Search over pressure for a target volume per atom in RhPb (P6/mmm)

The aim here is to find the pressure at which RhPb (P6/mmm) has a volume per atom of 20.02 Å³, within 0.05 Å³. The volume per atom was calculated with PBEsol in the unnamed plane-wave code. The setting can take only the values 0, 0.7, 1.5, 3 and 5 GPa, and no other values were available for the calculations.

The search begins at 1.5 GPa, with a result of 20.33 Å³. At this point the value is too high. It is known that pressure lowers the volume per atom. Following this, we chose 5 GPa, which gives 19.85 Å³. Fitting a straight line to the last two points gives an estimate of about 3.76 GPa. The next run is at the nearest available setting, 3 GPa, and gives 20.12 Å³. The search ends without a setting that satisfies the tolerance. Although the target of 20.02 Å³ falls between the results at 3 GPa and 5 GPa, both miss it by more than the tolerance. The nearer result is that of 3 GPa, at 20.12 Å³, and interpolating linearly gives about 3.74 GPa.